Using rev-vdW-DF2 as run in VASP 6.6.1, calculations are performed for NbW2MoSe8 (Pmm2) at several values of the strain along [001] under uniaxial stress until its uniaxial stress lies within 0.300 GPa of 2.390 GPa. It should be kept in mind that the runs are restricted to the settings -2, -1, +1 and +2 %.

At +1 %, the first run gives a value of 1.596 GPa. So far the value is too low. Since more stretching needs more tensile stress, the next setting should lie on the side that corrects this, and +2 % was chosen. It gave 3.083 GPa. The target of 2.390 GPa lies between the results for +1 % and +2 %, which are neighbouring settings, yet neither result falls within the tolerance. The closest is +2 %, with 3.083 GPa. A straight line between the two results reaches the target at about +1.5 %.